The aim was to find which of 9 crystals of space group P4_2/mnm had an elastic constant C44 of 45.08 GPa, within 3.00 GPa. The elastic constant C44 was calculated with PBEsol in the unnamed code, one candidate at a time. Values of the volume per atom, taken from earlier calculations, were available for all candidates and are listed below.

```
candidate  volume per atom (Å³)
CdO                        16.8
NbNi4P2                    11.5
MgCu4P2                    13.3
LuPt4P2                    15.8
LuCo4P2                    11.8
MgBi2O6                    12.8
ZrO2                       12.7
ZnO                        12.3
MgSb2O6                    11.3
```

Since earlier results for crystals of space group P4_2/mnm had mostly paired a larger volume per atom with a lower elastic constant C44, this relation was used to pick the next candidate.

Calculation began with LuCo4P2, whose elastic constant C44 came out at 123.48 GPa. The result exceeded the target, and LuPt4P2, whose volume per atom was 15.8 Å³, was chosen for its larger volume per atom. It gave 56.25 GPa. The linear estimate from the last two results pointed to a volume per atom of about 16.5 Å³, and CdO, whose volume per atom was 16.8 Å³, came closest of the remaining crystals. It gave 14.14 GPa. After three runs, the search was closed with no crystal found. The guiding rule and the earlier results placed the volume per atom of the wanted crystal between 15.8 Å³ and 16.8 Å³. No candidate left to try lay in this interval. The nearest value obtained was 56.25 GPa, for LuPt4P2.